Calculations at the PBEsol+D3 level in GPAW were used to locate the strain along [0001] under uniaxial stress at which Be3Cd3SeS5 (P3m1) attains a band gap of 1.626 eV, to within 0.020 eV. Prior to these calculations, all structures were relaxed with r2SCAN. Runs can be carried out only at -1, 0, +1 and +2 %, with no intermediate settings.

Starting at 0 %, we obtain 1.527 eV. This is too low, and since a single run does not show which direction to take, a second run was made at +1 %, giving 1.425 eV.

A straight line through the last two runs reaches the target at about -1.0 %. The nearest available setting is -1 %, which gives 1.631 eV. Since this is within the tolerance, the search is complete after three runs.